We look for the biaxial strain in the (110) plane that brings the density of Ba2ZrHfO6 (P4/mmm) to 7.51 g/cm³ within 0.01 g/cm³, calculating with PBEsol in CP2K 2026.2. We can perform runs at -2.4, -1.6, -0.8 and 0 %, but at no other settings.

Starting at 0 %, the result is 7.27 g/cm³. The present result is too low, and stretching a crystal usually lowers its density. This points to -0.8 % as the next setting. There the value comes out at 7.35 g/cm³. Assuming a straight-line dependence through the last two runs, the target would be met at about -2.40 %. At -2.4 %, the nearest available setting, the result is 7.51 g/cm³. With this the target of 7.51 g/cm³ is met within the tolerance, and the search is complete.

The following table gathers the runs described so far, listed in the sequence in which they were performed.

| strain (%) | density (g/cm³) |
|---|---|
| 0 | 7.27 |
| -0.8 | 7.35 |
| -2.4 | 7.51 |